Calculations with PBEsol, performed in VASP 6.6.1, are used to determine the biaxial strain in the (0001) plane at which MnFeAs (P-62m) attains a mean nearest-neighbour distance of 2.391 Å, within 0.001 Å. The admissible settings for a run are limited to -2, -1, 0, +1 and +2 %.

At -2 %, the first run yields 2.373 Å. At this stage the result was too low. It is known that stretching a crystal usually moves its atoms apart. Accordingly, the search moved to 0 %, where the calculated value was 2.385 Å. A linear estimate from the last two runs places the target near +1.0 %. The closest available setting is +1 %, which gives 2.391 Å. This satisfies the tolerance. In total the search comprised three runs.